Target: a density of 7.8 g/cm³ ± 0.1 g/cm³ for InAgO2 (R-3m). Parameter varied: pressure. Method: PBEsol, Quantum ESPRESSO. Calculations can be carried out at the following settings only: 0, 5, 10 and 20 GPa.

Starting at 20 GPa, the calculation yields 8.2 g/cm³. The current result is too high. It is known that pressure raises the density, so the search moves to 10 GPa, where the value is 7.8 g/cm³. This is within the tolerance, and the search ends.